Selecting one of the crystals of space group F-43m by its band gap

Which of 11 crystals of space group F-43m has a band gap of 3.902 eV, within 0.100 eV? The band gap is calculated for one candidate at a time, with HSE06 in Quantum ESPRESSO 7.5. All structures were first relaxed with PBEsol. The values were then calculated on these structures.

The table below gives the known mean atomic mass of every candidate.

\begin{tabular}{lr}
\hline
candidate & mean atomic mass (u) \\
\hline
BaSrZrHfO6 & 59 \\
BaCaFeH6 & 27 \\
BaSrZnWO6 & 57 \\
RbKTiCl6 & 43 \\
KLiTaNbO6 & 42 \\
KCaZrTaO6 & 45 \\
BaSrHfTiO6 & 55 \\
BaZnFeH6 & 29 \\
HfTiO4 & 48 \\
CsRbNaYCl6 & 54 \\
KCaZrNbO6 & 36 \\
\hline
\end{tabular}

Earlier results for crystals of space group F-43m show that those with a higher mean atomic mass mostly have a larger band gap. This trend guided the choice of candidates. The first candidate is CsRbNaYCl6. Its band gap is 6.571 eV. The result is above the target. So the next candidate has a lower mean atomic mass: BaZnFeH6, at 29 u. It gives 2.489 eV. A straight line through the two latest results points to a mean atomic mass near 38 u. KCaZrNbO6 has a mean atomic mass of 36 u, the closest among those left. The result is 3.815 eV. This is the crystal that was looked for. No further crystals were checked.